This study identifies, by calculation, the biaxial strain in the (0001) plane required for the strain normal to the plane of MgCdTe2 (P3m1) to equal 1.4 % within 0.1 %. All runs use PBEsol as implemented in VASP. The settings considered here are limited to -1.6, -0.8, +0.8 and +1.6 %.

The search begins at +1.6 %, where the value is −1.3 %.

The result to date is too low. It is established that a crystal that is stretched in a plane usually gets thinner across it, so the search continues with +0.8 %, for which a value of −0.7 % is obtained.

A linear estimate from the two latest runs gives approximately −2.00 %. Running at the nearest available setting, −1.6 %, yields 1.4 %.

This value meets the target within the tolerance, and no further calculations are required.